# Searching crystals of space group Cm that contain carbon for a wanted mean nearest-neighbour distance

Which of 15 crystals of space group Cm that contain carbon has a mean nearest-neighbour distance of 2.026 Å, within 0.010 Å? To find out, we run PBEsol calculations in VASP 6.6.1, one candidate per run. For every candidate, we already know the mean atomic mass, listed here:

\begin{tabular}{lr}
\hline
candidate & mean atomic mass (u) \\
\hline
Ta3Si4Ge2C5 & 61.5 \\
Si2GeSnC2 & 45.3 \\
Ta2VW3C6 & 86.4 \\
Ta2V3CN4 & 58.3 \\
Si7C5 & 21.4 \\
Si2GeC2 & 30.6 \\
HfTa2Nb3C6 & 74.3 \\
Nb3Si4Ge2C5 & 42.6 \\
SiGe5C4 & 43.9 \\
Hf2TaNbWC5 & 87.5 \\
Ta2NbW3C6 & 89.9 \\
Si5Sn2C3 & 41.4 \\
Ta3Al3C5 & 62.2 \\
Zr5HfC3N3 & 59.4 \\
Zr5Hf2CN6 & 64.9 \\
\hline
\end{tabular}

Because earlier results for crystals of space group Cm that contain carbon show a higher mean atomic mass mostly paired with a larger mean nearest-neighbour distance, the mean atomic mass guides which candidate to try.

The first candidate is Ta2NbW3C6, and it gives 2.201 Å. The result exceeds the target, and the search turns to a lower mean atomic mass. The choice is Ta3Al3C5, at 62.2 u, which yields 2.083 Å. A straight line through the last two results puts the target at a mean atomic mass of about 48.8 u. Of the candidates left, Si2GeSnC2 is nearest, at 45.3 u, and gives 2.020 Å. Here we have it: this crystal is the one we wanted.